Target: a uniaxial stress of -1.53 GPa for CaO (rock salt), within 0.30 GPa. I vary the strain along [110] under uniaxial stress and calculate with PBEsol, using VASP. Only -1.6, -0.8, +0.8 and +1.6 % can be computed, so I stay with those.

I begin with -1.6 % and get -3.18 GPa. Current result: too low. Because more stretching needs more tensile stress, the next setting is +0.8 %. It gives 1.52 GPa. From a straight line through the last two runs: about -0.76 %. Next run at -0.8 %, the closest I can use. Result: -1.56 GPa. This is close enough to -1.53 GPa. The search ends after three runs.